The aim here is to find the biaxial strain in the (0001) plane at which ScGaO3 (R32) has a density of 5.06 g/cm³, within 0.01 g/cm³. The calculations use r2SCAN in the unnamed plane-wave code. Runs exist for -2.4, -1.2, 0, +1.2 and +2.4 % and for no other settings.

At -2.4 %, the first result is 5.21 g/cm³. So far the result is too high. We know that stretching a crystal usually lowers its density, so the search moves to 0 %. That run gives 5.06 g/cm³. That result is within the tolerance, which ends the search.